This memo sets out a search for the biaxial strain in the (0001) plane giving Al4GaAs4P (R3m) a maximum zone-centre phonon frequency without LO shift of 446.2 cm⁻¹ within 0.8 cm⁻¹, using r2SCAN calculations in the unnamed code. For this study, calculations are possible at -2, -1, 0, +1 and +2 % and at no other setting.

At 0 % the result is 440.9 cm⁻¹. The result falls short of the target, but one run cannot show the trend. A second run at +1 % gives 437.5 cm⁻¹. Drawing a straight line through the two most recent results puts the target near −1.6 %. At −2 %, the closest available setting, the result is 450.7 cm⁻¹. On a linear estimate the target lies at roughly −1.0 %, so the next run was at −1 %. It gives 446.0 cm⁻¹. This meets the target of 446.2 cm⁻¹ within tolerance. The search is complete after four runs.